Question: which of 13 crystals that contain lead has a formation energy of -1.1532 eV/atom, within 0.0800 eV/atom? The formation energy is calculated with PBE in ABINIT, one candidate at a time.

Candidates and their known mean atomic mass:

| candidate | mean atomic mass (u) |
|---|---|
| ZrTiPb2O6 (P4/mmm) | 64.95 |
| ZrHfPb2O6 (P4mm) | 78.01 |
| SnPbSeS (R3m) | 109.24 |
| ZrSnPb2O6 (Fm-3m) | 72.03 |
| SrZr2PbO6 (Cm) | 57.33 |
| ZnPbSe2 (P3m1) | 107.63 |
| Pb2SeS (P4/mmm) | 131.36 |
| CsPbBr3 (cubic perovskite) | 115.96 |
| RbPbI3 (cubic perovskite) | 134.67 |
| Al2Pb (I4/mmm) | 87.05 |
| In2Pb2O5 (Ima2) | 80.45 |
| TiSnPb2O6 (Pmm2) | 67.70 |
| Pb2SeS (R-3m) | 131.36 |

For crystals that contain lead, earlier results indicate that the formation energy is mostly higher when the mean atomic mass is higher. This is used to select candidates.

ZrSnPb2O6 is taken first. Result: -1.8678 eV/atom. Below target, so the next choice is Al2Pb, with a higher mean atomic mass of 87.05 u. It yields 0.2264 eV/atom. A straight line through the last two results puts the target at a mean atomic mass of about 77.16 u. Of the remaining candidates, ZrHfPb2O6 comes nearest (78.01 u). It gives -2.4750 eV/atom. The straight line through the two latest results reaches the target near a mean atomic mass of 82.43 u. The nearest candidate left is In2Pb2O5, at 80.45 u, which gives -1.2012 eV/atom. This is within the tolerance of the target, so this crystal is the one sought.